Using VASP 6.6.1 with PBE+D3(BJ), we vary the share of Sb replaced by P for InSb (I-4m2) until its volume per atom comes to 35.0 Å³, within 0.5 Å³. Only the settings 0, 33.3, 66.7 and 100 % can be computed, and the search is restricted to them.

Starting from 100 %, the calculation returns 25.6 Å³. Run one was made at the edge of the available settings. Its value was too low, which leaves settings on one side only. Setting 66.7 % comes next and gives 28.6 Å³. Right direction, not far enough: we move on to 33.3 % and obtain 31.7 Å³. The change was in the right direction but too small. The next run, at 0 %, yields 35.1 Å³. The result is close enough to 35.0 Å³, and no further runs are needed. An interpolation between the runs puts the exact value of 35.0 Å³ at about 1.0 %.